Which of 9 crystals that contain lithium has a band gap of 3.57 eV, within 0.10 eV? Calculations with PBE in CP2K 2026.2, one candidate at a time, can find out. The structures themselves come from an earlier relaxation with PBEsol.

The table below lists the mean atomic mass of each candidate, known beforehand.

```
candidate   structure  mean atomic mass (u)
Li2Au5           C2/m                142.68
NaLi2CuO2        I4mm                 22.07
RbNaLi2O2      Pmn2_1                 25.72
Li3TaTe4        Pm-3m                 89.02
Li2MoGeS6          R3                 37.48
Cs4LiNiBr8     P4/mmm                 88.32
LiF         rock salt                 12.97
LiAgP2S6           C2                 36.91
LiTiSe2         P-3m1                 53.19
```

Among crystals that contain lithium, a higher mean atomic mass has mostly gone together with a smaller band gap in earlier results, and that pattern guides the search.

The first candidate is Li2MoGeS6, and its band gap comes out as 0.00 eV.

To bring the value up, a crystal with a lower mean atomic mass is chosen: LiF, at 12.97 u. It gives 9.23 eV.

A straight line through the last two results puts the target at a mean atomic mass of about 28.00 u. Of the candidates left, RbNaLi2O2 comes nearest (25.72 u), and it gives 1.70 eV.

By a linear estimate from the last two results, the target lies near a mean atomic mass of 22.55 u. The closest remaining candidate is NaLi2CuO2, at 22.07 u, which yields 2.56 eV.

In the end, no crystal turned up. Between 12.97 u and 22.07 u is where the mean atomic mass of the sought crystal ought to fall, according to both the rule behind the search and the values obtained so far, but every candidate not yet tried lies outside that band. The best near miss was NaLi2CuO2, at 2.56 eV.